Screening of crystals that contain selenium by volume per atom

Search over 13 crystals that contain selenium. Target volume per atom: 17.6 Å³ within 0.4 Å³. Each candidate is a separate MS2 calculation in GPAW 26.7.0.

Already available for all candidates: the mean atomic mass.

```
candidate,structure,mean atomic mass (u)
MgZnSe2,P3m1,61.91
NbCu3Se4,P-43m,74.93
Sn2Pb2TeSe2S,P4/mmm,121.18
SnPbSe2,R-3m,120.96
Pb3Te2Se,P-3m1,159.30
Zn3Te2Se,P3m1,88.39
Zn5CdSe2S4,P3m1,60.46
Cd3Te2Se,P-3m1,111.90
Li2Se,antifluorite,30.95
Rb2Se,antifluorite,83.30
AgSe,zinc blende,93.42
Cd2TeSe,P3m1,107.85
AlGaAg2Se4,I-4,78.54
```

Known trend for crystals that contain selenium: mean atomic mass and volume per atom mostly rise together. The choice of candidates follows this.

The search starts with Cd2TeSe, which gives 31.3 Å³.

The result is above the target. Zn5CdSe2S4 has a lower mean atomic mass (60.46 u) and is tried next. It gives 21.5 Å³.

Drawing a straight line through the last two results gives a mean atomic mass of about 41.60 u. Li2Se, at 30.95 u, is the nearest candidate left. Its result is 17.7 Å³.

The target was 17.6 Å³. This crystal meets it. No further candidates are needed.